Reaching a target density in Rb3NaMg4F12 (Im-3m) by adjusting the biaxial strain in the (111) plane

This section asks what biaxial strain in the (111) plane brings the density of Rb3NaMg4F12 (Im-3m) to 3.604 g/cm³. A tolerance of 0.006 g/cm³ applies, and the calculations use PET-OMat-S in UPET. Runs can be carried out at 0, +0.75, +1.5 and +2.25 %, and at no other setting.

At 0 %, the first calculation gives 3.679 g/cm³. Because stretching a crystal usually lowers its density, the search can respond to a value that is too high in a definite way. It continues with +1.5 %. That run gives 3.603 g/cm³.

With this value the target is reached within the tolerance. The search is complete. By interpolating between the runs, a value of precisely 3.604 g/cm³ is expected near +1.480 %.